## Finding the biaxial strain in the (11-20) plane that gives GeSnTeSe (R3m) a target strain normal to the plane

Calculations with PET-OMat-S, done in UPET, are used to find the biaxial strain in the (11-20) plane at which the strain normal to the plane of GeSnTeSe (R3m) comes to 0.65 %, within a tolerance of 0.06 %. For reference, the available settings are -1, -0.5, +0.5 and +1 %, and no others.

At +1 %, the first calculation yields -0.63 %.

So far the result is too low, and a crystal that is stretched in a plane usually gets thinner across it. The search therefore continues with -0.5 %, and the value becomes 0.28 %.

The last two points define a straight line that meets the target at about -1.11 %. At -1 %, the closest available setting, the value is 0.66 %.

This lies within the tolerance, so the search ends after three runs.